## Finding a crystal with a chosen band gap among crystals of space group C2

Out of 15 crystals of space group C2, we look for one with a band gap of 3.00 eV, within 0.10 eV, and compute the band gap one candidate at a time with r2SCAN in GPAW 26.7.0.

We already know the mean atomic mass of every candidate, so we list it here:

| candidate | mean atomic mass (u) |
|---|---|
| ZrHfTi2Nb2N6 | 52.94 |
| Cd2Sn2Bi3Sb | 151.37 |
| ZrSeS | 67.42 |
| ZnAlInTe2S2 | 75.21 |
| Zr6TiGeO16 | 38.49 |
| Ge3SnO7 | 40.78 |
| Zn2Ge2As3P | 66.47 |
| Zn2Si2As3P | 55.33 |
| ZnGe3O7 | 35.93 |
| In3As2P | 87.55 |
| Ti2WMoSi4Ge4 | 64.87 |
| ZnCd6Hg3Te8Se2 | 126.02 |
| HfWO5 | 63.19 |
| ZnGe2SnO7 | 40.12 |
| RuMo | 98.51 |

Among crystals of space group C2, a higher mean atomic mass mostly goes with a smaller band gap, judging by earlier results. That guides our choice here.

We start with Ti2WMoSi4Ge4, and its band gap comes out at 0.00 eV. Too low. We move to a lower mean atomic mass and take ZnGe3O7, whose mean atomic mass is 35.93 u. It gives 2.95 eV. That is the one we want, so we stop the search after two runs.